### Adjusting biaxial strain in the (010) plane to reach a specified maximum atomic spin moment in Ti3Cr2N5 (C2/m)

Target: a maximum atomic spin moment of 2.41 μB (tolerance 0.01 μB) for Ti3Cr2N5 (C2/m), to be reached by adjusting the biaxial strain in the (010) plane. Method PBE, code CP2K. The structures used here come from an earlier relaxation with PBEsol. Calculations are limited to -0.8, 0, +0.8 and +1.6 %.

Run 1, at 0 %: 2.38 μB. Since one run cannot show the direction, and the value is below the target, the next run is at +0.8 %. It yields 2.42 μB. This is within the tolerance, and the search ends after two runs. Between the runs, an interpolation puts exactly 2.41 μB at about +0.600 %.